I tried to identify which of 12 crystals of space group P-3m1 that contain nitrogen has a density of states near the Fermi level matching 0.17 states/eV per atom within 0.01 states/eV per atom. For this I ran WC calculations in FLEUR, one candidate at a time. For the geometry of each crystal I used structures relaxed earlier with PBEsol.

For every candidate the mean atomic mass was known beforehand, as shown in the table.

```json
[
  {"candidate": "ZrW2N3", "mean atomic mass (u)": 83.49},
  {"candidate": "ZrTa2N3", "mean atomic mass (u)": 82.52},
  {"candidate": "TiMo2CN2", "mean atomic mass (u)": 46.63},
  {"candidate": "Ti2MoN3", "mean atomic mass (u)": 38.95},
  {"candidate": "Hf4Al2CN", "mean atomic mass (u)": 99.24},
  {"candidate": "Fe2N", "mean atomic mass (u)": 41.90},
  {"candidate": "ZrHf2C2N", "mean atomic mass (u)": 81.04},
  {"candidate": "Ti2CrN3", "mean atomic mass (u)": 31.63},
  {"candidate": "Ti2WN3", "mean atomic mass (u)": 53.60},
  {"candidate": "TiTa2CN2", "mean atomic mass (u)": 74.97},
  {"candidate": "Ti4Al2CN", "mean atomic mass (u)": 33.93},
  {"candidate": "Hf2TiN3", "mean atomic mass (u)": 74.48}
]
```

My choice was guided by a trend in earlier results for crystals of space group P-3m1 that contain nitrogen: those with a higher mean atomic mass mostly have a lower density of states near the Fermi level. The first candidate I calculated was TiMo2CN2, and its density of states near the Fermi level came out as 0.49 states/eV per atom. Since the result was above the target, I moved to a higher mean atomic mass and tried ZrHf2C2N (81.04 u), which gave 0.17 states/eV per atom. I took this crystal as the answer, having made two runs.